# Adjusting strain along [001] under uniaxial stress to reach a target refractive index for In2TeS (Pmn2_1)

At which strain along [001] under uniaxial stress does the refractive index of In2TeS (Pmn2_1) equal 3.16, within 0.01? r2SCAN calculations in the unnamed plane-wave code are used to answer this. Runs are available at -1, 0, +1 and +2 % and at no intermediate or further settings.

A first run at 0 % results in 3.13. The first value is under the target. To find which way to go, -1 % is tried next, which gives 3.09. The straight line through the two most recent results crosses the target at about +0.8 %. At +1 %, the nearest setting available, the result is 3.16. This meets the target within the tolerance. The search stops here, with three runs made in total.